## Search over number of layers for a target band gap in BN (P-6m2)

The question for this part of the work was at what number of layers the band gap of BN (P-6m2) comes to 4.343 eV, within 0.010 eV. We answered it with LDA calculations in PySCF. The structures used here were relaxed beforehand with rev-vdW-DF2. The calculations could only be carried out at 1, 2, 3 and 5 layers, so the answer has to be read from these settings.

The first run, at 1 layer, gave 4.526 eV.

Since the first result was too high and had come from a setting at the edge of the range, every remaining candidate lay on a single side of it. The search moved to 2 layers, and this run gave 4.339 eV.

That is close enough to the target of 4.343 eV, and no further runs were needed.